Finding a crystal with a target elastic constant C33 among crystals that contain lanthanum

The task is to find, among 17 crystals that contain lanthanum, a crystal with an elastic constant C33 of 273.1 GPa within 8.0 GPa. We calculate one candidate after another with PET-OMat-S, using UPET. The following table shows the mean nearest-neighbour distance of the candidates, which earlier calculations provide.

| candidate | structure | mean nearest-neighbour distance (Å) |
|---|---|---|
| LaMnPb2 | I4/mmm | 3.1076 |
| La2BiSb | R-3m | 3.2914 |
| LaFeRu2O6 | R3 | 2.0653 |
| LaVSO2 | P4/mmm | 2.2588 |
| La2Zn2CoNi7 | P-6m2 | 2.5296 |
| LaAlGa | P-6m2 | 2.8088 |
| LaCrSO2 | P4/mmm | 2.2515 |
| LaMg2Pd9 | R-3m | 2.7581 |
| La2GaIn | P4/mmm | 3.3207 |
| La2MnCoO6 | R-3 | 2.0442 |
| La2O3 | P-4m2 | 2.4209 |
| LaPd3Pt2 | P6/mmm | 2.7864 |
| LaCdIr | P-62m | 2.9376 |
| LaFe2BiO6 | R3 | 2.0830 |
| NaLi2LaBi2 | P-3m1 | 3.0024 |
| LaVZn2 | P4/mmm | 2.8085 |
| La2TeS2 | P-3m1 | 2.9592 |

Earlier results for crystals that contain lanthanum show that those with a larger mean nearest-neighbour distance mostly have a lower elastic constant C33. I use this to guide the choice.

Our first calculation treats La2GaIn and gives an elastic constant C33 of 60.7 GPa. Because the result is too low, we move to a smaller mean nearest-neighbour distance and choose LaCrSO2 (2.2515 Å). Its result is 269.4 GPa. The result falls within the tolerance, so this is the crystal the search is after.